Target minimum direct gap in films that contain silver

We search 12 films that contain silver for a minimum direct gap of 4.4 eV, within 0.1 eV. One candidate is calculated at a time, with HSE06 in the unnamed code. Earlier calculations give the mean nearest-neighbour distance of every candidate. The values are listed below.

```
candidate        crystal structure    film  mean nearest-neighbour distance (Å)
Ag2SeO4(001)                  Fddd   9.4 Å                                 1.85
Ag2SnTe2Se(010)             Cmc2_1  13.4 Å                                 2.68
MgAg2GeTe4(100)              I-42m  15.8 Å                                 2.65
AlAgHg2S4(100)               I-42m   5.8 Å                                 2.30
Ag3AsS4(100)                Pmn2_1  11.6 Å                                 2.30
SrAgBiSe3(010)              P2_1/m   4.2 Å                                 2.70
AlAgO2(10-10)             P6_3/mmc   7.5 Å                                 1.93
Ag2SO3(001)                 P2_1/c   9.4 Å                                 1.76
Ag2GeTeS2(010)                Imm2  17.8 Å                                 2.38
BaAgP(11-20)              P6_3/mmc  11.1 Å                                 2.76
GaAg2BS4(100)                  I-4  11.0 Å                                 2.12
CdAg2SiS4(100)               I-42m   8.3 Å                                 2.24
```

The search relies on a rule for films that contain silver. From earlier results, those with a larger mean nearest-neighbour distance mostly show a smaller minimum direct gap. The search begins with SrAgBiSe3(010), which gives 2.5 eV. This falls short. The next candidate, GaAg2BS4(100), has a smaller mean nearest-neighbour distance of 2.12 Å. Its result is 2.2 eV. The result for GaAg2BS4(100) moved away from the target, against the rule of thumb. So mean nearest-neighbour distance is not all that counts. The search goes on. Since the result is too low, Ag2SO3(001) is chosen next for its smaller mean nearest-neighbour distance (1.76 Å). Its calculation yields 4.3 eV. This is the crystal the search looked for.